At what strain along [0001] under uniaxial stress is the minimum direct gap of Ga3InN4 (P3m1) 1.87 eV, to within 0.01 eV? We find out with mBJ calculations in VASP. These calculations use structures relaxed earlier with PBEsol. Runs are possible only at -3, -2, -1 and 0 %.

The first run, at −3 %, gives 2.00 eV. The opening run takes an extreme setting. Its value comes out too high, so only the settings on one side stay in play. Next is −1 %, which gives 1.87 eV. With this result inside the tolerance, the search ends. It takes two runs in all.